## Selecting from films with (001) faces by ionisation energy

Using LDA in SIESTA, we calculate the ionisation energy of 9 films with (001) faces one after the other until one reaches 5.1 eV within 0.1 eV. All structures enter these calculations after a prior relaxation with PBE. Previous calculations provide the band gap of all candidates, and the following table summarizes them.

```
candidate,crystal structure,film,band gap (eV)
HfO2(001),P2_1/c,5.2 Å,4.094
Al4SiO8(001),C2/m,7.4 Å,2.231
ScInN2(001),–,"9 Å, In at the surface",0.346
HfCdO3(001),C2/m,14.1 Å,2.463
RuP4(001),P-1,11.7 Å,0.189
ScAlN2(001),–,"9 Å, Al at the surface",0.407
SnS2(001),Fd-3m,5.3 Å,0.963
CdAs(001),Pbca,4.1 Å,1.170
NaBiSe2(001),Fd-3m,15.1 Å,1.321
```

Among films with (001) faces, a larger band gap mostly goes with a higher ionisation energy, as earlier results show. The search uses this relation to choose its candidates.

We take ScAlN2(001) first and obtain an ionisation energy of 5.7 eV. This result is too high, so we turn to a crystal with a smaller band gap: RuP4(001), whose band gap is 0.189 eV. It gives 5.2 eV. Here the result agrees with the target of 5.1 eV, which identifies this crystal as the one sought.